# The pressure at which NaZnHBr2 (Pmmm) attains a prescribed band gap

The question is at which pressure the band gap of NaZnHBr2 (Pmmm) reaches 2.67 eV, within 0.03 eV. It is answered by calculations with GLLB-SC in GPAW. Before these calculations, the structures were relaxed with PBEsol. At settings other than 0, 5, 10 and 15 GPa, no runs could be done.

Starting at 0 GPa, one obtains 2.92 eV.

The first run was made at one end of the available range of settings, and its value was too high. Only settings on one side therefore remain, and the next run, at 5 GPa, gives 2.68 eV. This result is close enough to the target of 2.67 eV, so the search stops here, after two runs in total.